Finding the strain along [111] under uniaxial stress that gives BAs (zinc blende) its wanted density

The aim is to find the strain along [111] under uniaxial stress at which BAs (zinc blende) attains a density of 5.07 g/cm³, to within 0.01 g/cm³. Calculations with PBE+D3 in CP2K provide the answer. Runs are available at 0, +1.2, +2.4 and +3.6 % and at no other settings.

The first run, at 0 %, gives 5.17 g/cm³. The search now has a value that is too high. Because stretching a crystal usually lowers its density, it turns to +2.4 %, and this run produces 5.07 g/cm³. The value now falls within the tolerance, which ends the search after two runs.